Adjusting the biaxial strain in the (110) plane to set the density of Al2CoNi (P4/mmm)

This section asks which biaxial strain in the (110) plane gives Al2CoNi (P4/mmm) a density of 6.062 g/cm³, within 0.006 g/cm³. Each run is a SevenNet-0 calculation in SevenNet. The choice is restricted to the settings -3.6, -2.4, -1.2 and 0 %, since runs are possible at these values only.

At 0 %, the starting point, the result is 6.014 g/cm³. It is well established that stretching a crystal usually lowers its density. With the current value too low, the sensible next choice is -2.4 %, and it yields 6.077 g/cm³. Since the results at -2.4 % and 0 % bracket the target, the next run is at -1.2 %, in between. It yields 6.046 g/cm³. The search ends without a setting that meets the tolerance. The target of 6.062 g/cm³ lies between the results for -2.4 % and -1.2 %, two neighbouring settings, but neither is close enough. The nearer of the two is -2.4 %, with 6.077 g/cm³, and a straight line between the two results reaches the target at about -1.8 %.